Adjusting the biaxial strain in the (001) plane until Ti3AlC (Pm-3m) has the required density

Which biaxial strain in the (001) plane puts the density of Ti3AlC (Pm-3m) at 4.29 g/cm³, within 0.01 g/cm³? Calculations with r2SCAN+rVV10 in the unnamed plane-wave code settle it. Runs are only available at -2.25, -1.5, -0.75 and 0 %.

At -0.75 % the result is 4.26 g/cm³. So far the result is too low. Because stretching a crystal usually lowers its density, the setting moves to -1.5 %, which gives 4.31 g/cm³. Neither -1.5 % nor -0.75 % gets within the tolerance of the target, although 4.29 g/cm³ lies between their results and no setting exists between them. -1.5 % is closest with 4.31 g/cm³, and interpolating between the two gives about -1.20 %.